Strain normal to the plane of Ga (I-43d) as a function of biaxial strain in the (111) plane

The aim was to find the biaxial strain in the (111) plane at which the strain normal to the plane of Ga (I-43d) reached 1.45 %, within 0.20 %. This was answered with PET-OMAD-S calculations in UPET. The set of settings was fixed in advance at -1, -0.5, +0.5 and +1 %, so runs could be made at these values only.

The search began at +1 %, which gave -2.33 %. The value so far was too low. Since a crystal that is stretched in a plane usually gets thinner across it, the next run used -0.5 %, which gave 1.38 %. This was within the tolerance, and the search ended after two runs.